For MnNi (Amm2), we want the pressure that gives a volume per atom of 10.40 Å³ within 0.03 Å³. Calculations with SevenNet-l3i5 in SevenNet 0.13.0 settle this. Keep in mind that runs can be done only at 0, 5, 10 and 15 GPa.

Our first run is at 0 GPa. It yields 10.83 Å³. Our value is too high. It is known that pressure lowers the volume per atom. Following that, we try 10 GPa and obtain 10.39 Å³. That is within the tolerance, which ends the search after two runs. Between the runs, exactly 10.40 Å³ is reached at about 9.77 GPa, by interpolation.